## Finding the share of Zn replaced by Be at which Zn2CdHgS4 (P3m1) reaches a given band gap

I looked for the share of Zn replaced by Be at which the band gap of Zn2CdHgS4 (P3m1) comes to 1.73 eV, within 0.01 eV, using HSE06@PBE in GPAW. The structures used here were relaxed beforehand with r2SCAN. Runs are possible only at 0, 33.3, 50, 83.3 and 100 %.

The first setting is 100 %. The result is 1.80 eV.

With the first run at the limit of the range giving a value that was too high, every remaining setting lies on one side of it. Next in line was 83.3 %, which gave 1.78 eV.

Since the last step helped but not enough, the next setting is 33.3 %, which gives 1.73 eV.

The result is within the tolerance. The search is finished after three runs.